For AlSb (zinc blende), we search for the shear strain between [110] and [001] that brings the minimum direct gap to 1.92 eV. A result within 0.01 eV counts as a match. The method is r2SCAN, and the program is the unnamed code. Only the following settings are possible for the runs: 0, +0.75, +1.5 and +2.25 %.

The first result, at 0 %, is 2.03 eV. The search started at one end of the range, and the result was too high. That leaves only the settings on one side. I chose +1.5 % for the next run. The result was 1.96 eV. A linear estimate from the last two runs gives about +2.36 %. The closest setting we have is +2.25 %. The run there gives 1.92 eV. That is close enough to the target of 1.92 eV. The search stops here.